Control of the share of As replaced by Sb to set the lattice parameter c of ZnAlAsSe (R3m)

The target is a lattice parameter c of 20.25 Å ± 0.06 Å for ZnAlAsSe (R3m). The share of As replaced by Sb is varied and each setting is evaluated with PET-MAD-S 1.6 in UPET. Calculations are available only at the following settings: 0, 33.3, 66.7 and 100 %.

The search starts at 66.7 %, giving 20.13 Å. This is below the target. A second run at 33.3 % establishes the direction and gives 19.87 Å. The last step moved away from the target. The next run, on the other side, at 100 %, gives 20.41 Å. The target of 20.25 Å falls between the results of the adjacent settings 66.7 % and 100 %, and neither result lies within the tolerance, so no setting qualifies. The best available is 66.7 %, giving 20.13 Å. Interpolating linearly gives an estimate of about 81 %.